Runs with r2SCAN in GPAW are used to find the strain along [010] under uniaxial stress at which Si5Ge3 (Amm2) reaches a minimum direct gap of 0.617 eV. A deviation of up to 0.010 eV is accepted. The settings available for runs are -2.4, -1.6, -0.8 and 0 %, and no others.

The search begins with a run at -1.6 %, which gives 0.710 eV. The value is above the target. The direction is not yet known, so a second run follows at -2.4 %. It gives 0.619 eV. This is close enough to the target of 0.617 eV. The search is complete.